The question now is at which strain along [010] under uniaxial stress the minimum direct gap of SnSeS (C2/m) reaches 1.06 eV, to within 0.01 eV. I answer it with PBE+D3(BJ) calculations in VASP. Runs are possible at -1, -0.5, 0, +0.5 and +1 %, and at no other settings.

The first run, at 0 %, gives 1.00 eV. The result lies below the target, and a second run is needed to find the direction. At -1 % it comes out at 1.06 eV. With 1.06 eV at -1 %, I have reached 1.06 eV within the tolerance, after two runs in total.